Finding the pressure that gives PbTiO3 (P4mm) a chosen lattice parameter a

The lattice parameter a of PbTiO3 (P4mm) is to reach 3.8515 Å within 0.0030 Å. The pressure needed is found by calculations with PBEsol in VASP. Calculations can be run at 0, 5, 10 and 20 GPa and at no other settings.

At 20 GPa: 3.8056 Å. Current value: too low. Because pressure usually shortens the lattice parameters, the search moves to 5 GPa and obtains 3.8719 Å.

By a straight line through the last two runs, the target lies at about 9.6 GPa. Run at 10 GPa, the nearest available: 3.8497 Å. The search is complete after three runs, as this result lies within tolerance.